**BP (wurtzite): choosing the pressure to obtain a given bulk modulus**

The question is at which pressure the bulk modulus of BP (wurtzite) reaches 200 GPa, to within 3 GPa. Calculations with Quantum ESPRESSO at the PBEsol level are used to answer it. Calculations are, however, available only at 0, 4, 8 and 16 GPa, so the answer must be drawn from these settings alone.

The first run, at 0 GPa, gives 170 GPa. 4 GPa is taken next, because the first run, made at the outermost setting, returned a value that was too low and so left only one direction open. The value at 4 GPa is 185 GPa. A straight line through the last two runs reaches the target at about 8.0 GPa. The nearest available setting is 8 GPa, which gives 199 GPa. This agrees with the target of 200 GPa to within the tolerance, and the search ends after three runs.